# Finding a chosen volume per atom among crystals that contain tin

Target: a volume per atom of 31.6 Å³, within 0.5 Å³, for one of 15 crystals that contain tin. Calculations are done one at a time with PBE in VASP 6.6.1.

Candidates with their known mean atomic mass:

\begin{tabular}{lrr}
\hline
candidate & structure & mean atomic mass (u) \\
\hline
Sn2PbO2 & P4/mmm & 95 \\
NbSnSe4 & I4/mmm & 88 \\
Si2Sn & C2 & 58 \\
SnSb & rock salt & 120 \\
Ag3SnSe & P6/mmm & 104 \\
MgSnSb2 & P3m1 & 97 \\
Sn2TeO3 & P-6m2 & 69 \\
BeSn & rock salt & 64 \\
Ti2SnTe2 & I4/mmm & 94 \\
Sn4P & Im-3m & 101 \\
Ca2Sn2N & P4/mmm & 66 \\
Sn2Sb3Te & P4mm & 122 \\
Si4Sn & Cmmm & 46 \\
Sn2H3Br & P3m1 & 53 \\
SnF3 & ReO3 type & 44 \\
\hline
\end{tabular}

Choice of candidate uses a trend from earlier results: among crystals that contain tin, those with a higher mean atomic mass mostly have a larger volume per atom.

First candidate: Si2Sn, with a volume per atom of 22.6 Å³.

To bring the value up, Ag3SnSe is chosen (mean atomic mass 104 u, higher). Result: 31.8 Å³.

This is the crystal that was looked for, so the search stops here.